# Which of the films with (11-20) faces has the wanted electron affinity

The target is an electron affinity of 4.07 eV, within 0.06 eV. There are 13 films with (11-20) faces to choose from. Each is calculated in turn with PBEsol in VASP 6.6.1. The crystal structures were relaxed beforehand with another method, PBE.

The table below shows the band gap for each candidate. The values come from earlier calculations.

```
candidate	crystal structure	film	band gap (eV)
Al2AsP(11-20)	P3m1	11.9 Å	1.546
GePb2C(11-20)	R3m	4.1 Å	0.455
SiC(11-20)	P-6m2	10.8 Å	0.635
ZnGeN2(11-20)	R3m	9.7 Å	0.282
ScAlO3(11-20)	R3c	10.2 Å	3.855
InAlSb2(11-20)	P3m1	4.5 Å	1.463
SiGe(11-20)	wurtzite	11.9 Å, H-capped	1.082
LiTaO3(11-20)	R3c	10.4 Å	3.390
Ga2SiTe(11-20)	P3m1	8.3 Å	0.866
AlInSbAs(11-20)	R3m	4.4 Å	1.483
SnPbO2(11-20)	R3m	3.8 Å	2.069
MgZnSe2(11-20)	P3m1	8.3 Å	2.293
ZnCd2S3(11-20)	P3m1	8.1 Å	1.787
```

For films with (11-20) faces, earlier results link the band gap and the electron affinity. A larger band gap mostly means a smaller electron affinity. The choice of candidates follows this rule.

The search begins with ScAlO3(11-20). Its electron affinity is 2.88 eV.

This is under the target. Next is SnPbO2(11-20), with a smaller band gap of 2.069 eV. The result is 2.52 eV.

The result for SnPbO2(11-20) moved away from the target, against the rule of thumb. So the band gap is not all that counts. The search goes on. Since the value is too low, we move to a smaller band gap. The candidate is ZnGeN2(11-20) (0.282 eV), which gives 5.12 eV.

By a linear estimate, the target needs a band gap of about 1.004 eV. Among the remaining crystals, SiGe(11-20) is closest at 1.082 eV. Its result is 3.40 eV.

A linear estimate from the last two results gives a band gap of about 0.770 eV. The closest remaining candidate is Ga2SiTe(11-20), at 0.866 eV. It gives 4.06 eV.

The result is close enough to the target of 4.07 eV. This crystal is the answer, found after five runs.